The question is which of 11 crystals of three elements has a minimum optical phonon frequency of 195.18 cm⁻¹, within 7.00 cm⁻¹. The minimum optical phonon frequency is calculated with GFN1-xTB in tblite, one candidate at a time. Previously calculated values of the volume per atom are shown below. Each row is one candidate.

| candidate | structure | volume per atom (Å³) |
|---|---|---|
| B6AsN5 | Cm | 7.15 |
| ZrWSe4 | P-6m2 | 21.29 |
| TaMo3S8 | P-6m2 | 17.65 |
| Ti8CN7 | Cmmm | 9.28 |
| Ti2VC3 | Immm | 9.21 |
| Si7Ge4Sn3 | Cm | 24.49 |
| Si2Ge3Sn | Imm2 | 24.60 |
| Si3Ge4Sn | I-42m | 24.02 |
| Al2Ga3As5 | R3m | 23.06 |
| Ti3MoC4 | I4/mmm | 9.85 |
| CuAg3Cl4 | R-3m | 20.20 |

Candidates are chosen with one trend in mind. In earlier results for crystals of three elements, those with a larger volume per atom mostly show a lower minimum optical phonon frequency.

1. The first candidate is Al2Ga3As5. Its minimum optical phonon frequency comes out as 35.25 cm⁻¹.
2. This is too low. So a crystal with a smaller volume per atom is next: Ti2VC3, with 9.21 Å³. It gives 228.95 cm⁻¹.
3. By a straight line through the last two results, the target lies near a volume per atom of 11.62 Å³. The next candidate is Ti3MoC4, with 9.85 Å³. It gives 198.61 cm⁻¹.

The search is complete after three runs. This crystal meets the target.